Calculations with PBE in GPAW 26.7.0 are carried out at several settings of strain along [010] under uniaxial stress in order to determine where the effective hole mass of Pt2Sn2SeS7 (Cm) reaches 0.682 mₑ, within 0.005 mₑ. Runs can be carried out at -3, -2, -1 and 0 % only.

Starting at 0 %, the value obtained is 0.757 mₑ. At the extreme setting used first, the computed value is too high. The remaining settings lie on a single side, and -1 % is taken next. It gives 0.719 mₑ. A straight line through the last two runs reaches the target at about -2.0 %. The nearest available setting is -2 %, which gives 0.684 mₑ. This value agrees with the target of 0.682 mₑ within the tolerance, so no further run is required.

For reference, all runs described above are summarised below in chronological order.

| strain (%) | hole mass (mₑ) |
|---|---|
| 0 | 0.757 |
| -1 | 0.719 |
| -2 | 0.684 |